# Picking a crystal from crystals that contain gallium by its band gap

The task is to pick out, among 9 crystals that contain gallium, one with a band gap of 1.29 eV, within 0.05 eV. Each candidate is calculated in turn with PBE+D3(BJ) in Quantum ESPRESSO 7.5. The crystal structures used here had previously been brought to equilibrium with PBE.

The mean atomic mass of all candidates is already available and is shown below.

```
candidate          mean atomic mass (u)
GaIn3Sb2As2 (R3m)                   101
AlGaCu2O4 (Pnnm)                     36
InGaZnO4 (R3m)                       45
GaN (NiAs type)                      42
AlGaO3 (C2/m)                        29
AlGaIn2P4 (Pm)                       56
GaAlAs2 (P-4m2)                      62
Ga2In2Sb3P (R3m)                     96
GaInCdO4 (R3m)                       52
```

The choice is guided by a trend seen in earlier results for crystals that contain gallium: those with a higher mean atomic mass mostly have a smaller band gap.

For GaIn3Sb2As2, the first crystal tried, the result is 0.00 eV. The result falls short, which calls for a crystal with a lower mean atomic mass. The choice falls on GaAlAs2, at 62 u, and the calculation gives 0.85 eV. A linear estimate places the target at a mean atomic mass of around 42 u, so the next candidate is GaN, whose mean atomic mass is 42 u. It gives 1.08 eV. That is too low, so the next candidate should have a lower mean atomic mass: AlGaCu2O4, with 36 u. It gives 1.32 eV. The result sits close enough to the target to settle the matter, and the search ends with this crystal after four runs.